# Finding the biaxial strain in the (001) plane that gives SiO2 (rutile) a target minimum direct gap

Our aim is a minimum direct gap of 4.905 eV for SiO2 (rutile), within 0.020 eV. The setting to vary is the biaxial strain in the (001) plane, and each run is an LDA calculation in CP2K. Structural relaxation was done in a separate step with PBEsol, ahead of these calculations. Runs can be done at 0, +0.75, +1.5 and +2.25 %, but not at any setting in between or beyond.

At 0 %, the first result is 5.244 eV. The first run used the setting at one end of the range, and its value came out too high. That leaves only settings on one side, so the next run uses +0.75 %. It gives 5.125 eV. Drawing a straight line through the last two points puts the target near +2.14 %, so we run at +2.25 %, the closest setting available, and get 4.914 eV. That falls close enough to 4.905 eV, and the search is done.